Finding the biaxial strain in the (0001) plane that gives ZrMoN2 (R-3m) a chosen volume per atom

Calculations with PET-MAD-S 1.6, run in UPET 0.3.1, can tell us at which biaxial strain in the (0001) plane the volume per atom of ZrMoN2 (R-3m) comes to 10.930 Å³, within a tolerance of 0.010 Å³. Only the following settings can be computed: -1.5, -0.75, 0, +0.75 and +1.5 %.

The search opens at 0 %, with a result of 11.054 Å³. It is known that stretching a crystal usually gives it more volume. Because the result obtained so far is too high, the next run uses −0.75 %, and it yields 10.985 Å³. A straight line through the last two runs reaches the target at about −1.35 %. The nearest available setting is −1.5 %, which gives 10.924 Å³. That result lies within the tolerance, and the search ends here, after three runs.

Here are the same runs again, set out in a table in the sequence in which they were done.

| strain (%) | volume per atom (Å³) |
|---|---|
| 0 | 11.054 |
| −0.75 | 10.985 |
| −1.5 | 10.924 |